The task is to find the strain along [1-100] under uniaxial stress that brings the uniaxial stress of TiHgO3 (R-3c) to 3.477 GPa, within 0.500 GPa, using PET-MAD-S 1.6 in UPET. Here the choice is fixed in advance: a run is possible at -2, -1, +1 and +2 % and at no other setting.

The first run, at -1 %, gives -2.379 GPa. With the value too low, and given that more stretching needs more tensile stress, the next setting to try is +2 %. It gives 4.564 GPa. The results at -1 % and +2 % straddle the target. Going to +1 %, between them, we get 2.304 GPa. Here the target, 3.477 GPa, is bracketed by +1 % and +2 %, and there is nothing available in between. Neither result is close enough. +2 % comes nearest, at 4.564 GPa. Interpolating linearly, the target would sit at roughly +1.5 %.